Which biaxial strain in the (001) plane puts the volume per atom of LiCl (rock salt) where we want it

To find the biaxial strain in the (001) plane that brings the volume per atom of LiCl (rock salt) to 15.95 Å³ (within 0.04 Å³), I ran a series of PBEsol calculations with VASP. For this one, runs can be done at -2, -1, 0, +1 and +2 % and nowhere in between.

A first calculation at +2 % comes out at 16.65 Å³. The value so far is too high. Since stretching a crystal usually gives it more volume, the next setting to try is 0 %, and that gives 16.20 Å³. A linear estimate from the last two runs says about -1.1 %. So the next run is at -1 %, the nearest available, giving 15.98 Å³. The result is within the tolerance around the target, which ends the search after three runs.